The target here is a mean nearest-neighbour distance of 1.766 Å for TaVO5 (I4mm), accepted within 0.002 Å. Runs at different values of the pressure are calculated with PBE in VASP 6.6.1 until one meets it. Only the settings 0, 4, 8 and 12 GPa can be computed.

The first run, at 0 GPa, gives 1.814 Å. A result that is too high can be corrected with a known relation, namely that pressure usually brings the atoms closer together. Following it, the search continues at 8 GPa, which gives 1.781 Å. From the last two runs, a linear estimate puts the target at about 11.6 GPa. The run is made at 12 GPa, the nearest available setting, and gives 1.767 Å. With this result inside the tolerance, the workflow stops, having used three runs in total.